The task is to bring the mean nearest-neighbour distance of HfGeO4 (Cmmm) to 1.9613 Å, within 0.0020 Å, by changing the biaxial strain in the (001) plane. Each run is an LAK calculation in VASP. Only a fixed set of settings can be used. These are -1, 0, +1 and +2 %.

Our first calculation is at +1 %. It yields 1.9494 Å. So far the result is too low. Because stretching a crystal usually moves its atoms apart, the next setting is +2 %. It gives 1.9606 Å. That is within the tolerance, so the search stops here.